Our aim was to tune the thickness of a film with (110) faces until the electron affinity of RbKIBr (P4/mmm) came within 0.008 eV of 1.749 eV. All runs were done in VASP with PBEsol. The calculations could be done at 3.5, 6.9, 10.4 and 13.8 Å only.

The first run, at 10.4 Å, gives 1.695 eV. The result is too low. With only one point the direction is unclear, so we checked 6.9 Å as well: 1.683 eV.

That step made things worse, so we turned around and ran 13.8 Å, which gives 1.746 eV. This meets the target of 1.749 eV within the tolerance, which ends the search.